This search runs through 10 films with (11-20) faces that contain carbon one by one. It stops at a work function of 4.884 eV, within 0.030 eV. All calculations use LDA in the unnamed code. Earlier calculations supply the mean nearest-neighbour distance for each candidate. The table below gives them.

| candidate | crystal structure | film | mean nearest-neighbour distance (Å) |
|---|---|---|---|
| TaNbC2(11-20) | P-6m2 | 11.0 Å | 2.0749 |
| WMo2C3(11-20) | P-6m2 | 5.8 Å | 2.0701 |
| Si3Ge3Sn2C2(11-20) | R3m | 5.6 Å | 2.1248 |
| YTaC2(11-20) | R-3m | 9.7 Å | 2.1580 |
| SiGe2C(11-20) | R3m | 8.8 Å | 2.0014 |
| TiWC2(11-20) | R-3m | 6.0 Å | 2.0401 |
| TiTa3C3(11-20) | R3m | 4.6 Å | 2.0376 |
| TiTaNbC3(11-20) | P3m1 | 7.7 Å | 2.0979 |
| MoSiC2(11-20) | P6_3mc | 7.7 Å | 1.8727 |
| Si3GeSnC3(11-20) | P3m1 | 5.0 Å | 1.9106 |

The choice is guided by earlier results for films with (11-20) faces that contain carbon. There, a larger mean nearest-neighbour distance usually means a smaller work function. First up: Si3GeSnC3(11-20), with a calculated work function of 4.781 eV. The value lies below the target. A candidate with a smaller mean nearest-neighbour distance is needed. MoSiC2(11-20), at 1.8727 Å, gives 4.866 eV. This is the crystal sought. The search ends.